Target: a maximum zone-centre phonon frequency without LO shift of 351.55 cm⁻¹ for AlCuSe2 (I-42d), within 0.80 cm⁻¹. Setting varied: biaxial strain in the (001) plane. Each run is calculated with PBEsol in VASP. Only the settings -1.5, 0, +1.5 and +3 % are supported for runs.

The search starts at -1.5 %, where the result is 369.60 cm⁻¹. With the first run at an end of the range and its value too high, only one direction is left to explore. The workflow continues with 0 %: 359.81 cm⁻¹. From the last two runs, a linear estimate places the target at about +1.3 %. At +1.5 %, the nearest setting available, the result is 352.05 cm⁻¹. The result matches the target 351.55 cm⁻¹ within the tolerance, so no further runs are needed.